Finding the biaxial strain in the (0001) plane that gives ScGe2BiTe5 (P3m1) the wanted band gap

Using rev-vdW-DF2 in VASP 6.6.1, we look for the biaxial strain in the (0001) plane at which ScGe2BiTe5 (P3m1) reaches a band gap of 0.400 eV, allowing 0.030 eV either way. The available settings are -3, -2, -1 and 0 %, and no others can be run.

Our first run is at 0 %, with a result of 0.614 eV. The first run already used the setting at one end of the range, and the result came out too high. That leaves only the settings on one side, so the next run uses -2 %, which gives 0.466 eV. A linear estimate from the last two runs gives about -2.9 %. The nearest setting we can use is -3 %, and it gives 0.319 eV. Neither -3 % nor -2 % gets within the tolerance, even though the target of 0.400 eV lies between their results and no other setting sits between them. -2 % comes closest with 0.466 eV. Drawing a straight line between the two results gives about -2.4 % for the target.